### Which share of Cd replaced by Hg brings CdTe (zinc blende) to the wanted volume per atom?

At which share of Cd replaced by Hg does the volume per atom of CdTe (zinc blende) come to 35.48 Å³, within 0.01 Å³? We run r2SCAN calculations in the unnamed code to find out. At present the workflow accepts just the settings 0, 25, 50, 75 and 100 %.

We begin with a run at 75 %, which gives 35.46 Å³. Too low so far. To learn which way to go, we add a run at 25 %, which gives 35.31 Å³.

That step moves away from the target. We therefore try 100 %, on the other side, and get 35.51 Å³. The search ends without a match. Settings 75 % and 100 % are neighbours and enclose 35.48 Å³, yet both miss the tolerance. Of the two, 75 % gives the closer value, 35.46 Å³, and a linear estimate places the target near 85 %.